We seek the biaxial strain in the (001) plane that brings the volume per atom of Mn3Co3Pt2 (P4mm) to 13.378 Å³, within 0.010 Å³, using r2SCAN calculations in the unnamed code. The admissible settings are -2, -1, 0, +1 and +2 %, and no others.

Starting at −1 %: 13.447 Å³. It is known that stretching a crystal usually gives it more volume. With the value too high, the search moves to −2 %, which gives 13.379 Å³. That meets the target of 13.378 Å³ within the tolerance, so no further run is needed.